This search addresses the share of Ge replaced by Al at which Ge7C (Cm) attains a lattice parameter b of 3.71 Å (tolerance 0.01 Å), using GPAW at the PBEsol level. The search was confined to the discrete settings 0, 3.57, 7.14 and 14.29 %.

The search is started at 3.57 %, where 3.77 Å is obtained.
The result is too high. Since a single run does not indicate which direction to take, a further calculation at 0 % is made, yielding 3.82 Å.
A linear estimate from the last two runs places the target near 7.9 %, so the closest available setting, 7.14 %, is used next and yields 3.71 Å.
The target of 3.71 Å is thus met within the tolerance, and no further runs were required.